The task is to find the biaxial strain in the (100) plane at which the density of CuAuSn2 (Pnnm) reaches 9.1 g/cm³, to within 0.1 g/cm³. Calculations with PET-OMat-S in UPET are used to answer it. The settings that can be calculated are -1.5, 0, +1.5 and +3 %. Values in between cannot be run.

The first run, at 0 %, gives 9.5 g/cm³. It is known that stretching a crystal usually lowers its density. As the present value is too high, the next run uses +1.5 %, which returns 9.3 g/cm³. A straight line through the last two runs reaches the target at about +3.0 %. The nearest available setting is +3 %, which gives 9.1 g/cm³. This meets the target of 9.1 g/cm³ within tolerance. The search is complete after three runs.